The biaxial strain in the (0001) plane at which the density of states near the Fermi level of LaTi2BiO6 (R32) reaches 0.33 states/eV per atom, within 0.01 states/eV per atom, is determined from SCAN calculations performed with VASP 6.6.1. The crystal structures were not relaxed in these calculations but taken from a prior relaxation with r2SCAN. No settings other than -0.8, 0, +0.8 and +1.6 % were available for the calculations.

At +0.8 %, a value of 0.36 states/eV per atom is obtained. The result is too high. Since a single run does not indicate which direction to take, a further calculation at 0 % is made, yielding 0.39 states/eV per atom. The target is estimated at roughly +1.60 % by a straight line through the last two points. The calculation is performed at the nearest available setting, +1.6 %, giving 0.33 states/eV per atom. The target of 0.33 states/eV per atom is thus met at +1.6 %, with 0.33 states/eV per atom, after three runs.